This brief seeks the biaxial strain in the (100) plane that brings the volume per atom of Pt2PbTeS2 (P-4m2) to 25.743 Å³ within 0.050 Å³, using PBE in VASP 6.6.1. The choice of setting is confined to -0.8, 0, +0.8 and +1.6 %.

Starting at 0 % gives 25.106 Å³. Because stretching a crystal usually gives it more volume, a value that is too low points towards +1.6 %. That setting yields 25.730 Å³. That is close enough to 25.743 Å³, and the search finishes here.